Control of maximum zone-centre vibration frequency in Ag (fcc) by share of Ag replaced by Au

The task is to find the share of Ag replaced by Au at which Ag (fcc) has a maximum zone-centre vibration frequency of 149 cm⁻¹, to within 1 cm⁻¹. Calculations with PBEsol, run in the unnamed code, are used for this. The setting can take only the values 0, 25, 50, 75 and 100 %, and each run uses one of these.

The first run, at 0 %, gives 176 cm⁻¹. An extreme setting was used first, and the value it produced is above the target. Because no setting lies further out, the search proceeds inward to 50 %, which gives 170 cm⁻¹. The last step went in the right direction but not far enough. The next run is at 75 %, further on, and gives 160 cm⁻¹. Continuing in the same direction, the next run is at 100 %, giving 149 cm⁻¹. This is within the tolerance, so the search ends.